This search looks for the strain along [100] under uniaxial stress at which AgNO2 (Imm2) reaches an effective electron mass of 1.698 mₑ, within 0.005 mₑ. I ran the calculations with r2SCAN+D4 in VASP 6.6.1. Only the settings -1.2, 0, +1.2 and +2.4 % are open to me for calculations.

I began with a run at -1.2 %, which gave 1.662 mₑ. Because the first result was too low at the extreme setting, only one side of the range is left to search. I took 0 % next and obtained 1.696 mₑ. The result lies within the tolerance of the target, so no further runs are needed.